Aim of this experiment: find, among 11 crystals of three elements, one with a formation energy of −2.2764 eV/atom (tolerance 0.0900 eV/atom). Method: MACE-MPA-0+D3(BJ) in MACE, one candidate after the other. The table below lists the mean nearest-neighbour distance of each candidate, known from earlier calculations.

```
candidate  structure  mean nearest-neighbour distance (Å)
GaInSb2       Pmn2_1                               2.6932
Hf2SeS3        P-3m1                               2.5555
In8As7P        I-42m                               2.6224
PtSnS4          P3m1                               2.4806
Si3Sb2O9      P6_3/m                               1.6868
InCu7O4         P2/m                               1.8811
SnSiO4          Cmmm                               1.8436
SiGeO4            P2                               1.6655
Hf3SnO8        I-42m                               2.0439
Hf3TiS8        P-4m2                               2.4825
Zr2Se3S           Cm                               2.6177
```

Previous results for crystals of three elements suggest a rule we can use here: a larger mean nearest-neighbour distance mostly comes with a higher formation energy. We pick candidates accordingly.

The first candidate is PtSnS4. Its formation energy comes out as −0.4940 eV/atom.

We are above the target and go to a smaller mean nearest-neighbour distance: the calculation for InCu7O4, with a mean nearest-neighbour distance of 1.8811 Å, yields −0.4276 eV/atom.

Contrary to the rule of thumb, InCu7O4 took us further from the target. The mean nearest-neighbour distance evidently does not decide everything, and the search goes on. Since we are above the target, we move to a smaller mean nearest-neighbour distance. SiGeO4, at 1.6655 Å, gives −2.4054 eV/atom.

Linear estimate from the last two points: a mean nearest-neighbour distance of about 1.6796 Å. The closest remaining candidate is Si3Sb2O9, at 1.6868 Å, and it yields −2.4845 eV/atom.

Si3Sb2O9 does not follow the rule of thumb: its result lies further from the target. This shows that the mean nearest-neighbour distance is not all that matters. The search continues. Since we are below the target, we move to a larger mean nearest-neighbour distance. SnSiO4, at 1.8436 Å, gives −2.2942 eV/atom.

This crystal is therefore the one we were looking for, and the search ends after five runs.